## Tuning the band gap of Ge3PbTe4 (R3m) by pressure

This search determines the pressure that gives Ge3PbTe4 (R3m) a band gap of 0.67 eV within 0.01 eV. Each run is an HSE06 calculation in VASP. The available settings are limited to 0, 1, 2 and 3 GPa.

The first run, at 0 GPa, gives 0.87 eV. The first run used the setting at one end of the range. Its value was too high. Only settings on one side are left, so 2 GPa is next. It gives 0.78 eV. The last step went the right way but not far enough, so the next run is at 3 GPa. It gives 0.68 eV. The result lies close enough to the target of 0.67 eV, so no further run is needed.

The table below lists all runs described above in the order they were performed.

\begin{tabular}{lr}
\hline
pressure (GPa) & band gap (eV) \\
\hline
0 & 0.87 \\
2 & 0.78 \\
3 & 0.68 \\
\hline
\end{tabular}